Task: find the share of Ag replaced by Cu that brings the longitudinal speed of sound of AgBr (zinc blende) to 3.2 km/s (tolerance 0.1 km/s). Method: r2SCAN+D4, program: the unnamed code. Admissible settings: 0, 25, 50, 75 and 100 %. No intermediate values can be computed.

Starting at 50 % gives 2.9 km/s. Too low, direction unknown. Second run at 75 %: 3.2 km/s. This meets the target 3.2 km/s within the tolerance. The search ends, having taken two runs.